## Effective electron mass of CaCO3 (Pnma) as a function of biaxial strain in the (001) plane

This section searches for the biaxial strain in the (001) plane that gives CaCO3 (Pnma) an effective electron mass of 1.43 mₑ, with a tolerance of 0.01 mₑ. All runs use PBE, as implemented in VASP 6.6.1. The available settings are limited to 0, +0.8, +1.6 and +2.4 %.

The first run, at 0 %, gives 1.40 mₑ. With the extreme setting already giving too low a value, only settings in one direction are left to test. Next is +0.8 %, with a result of 1.43 mₑ. This run is within the tolerance, and the search concludes after two runs.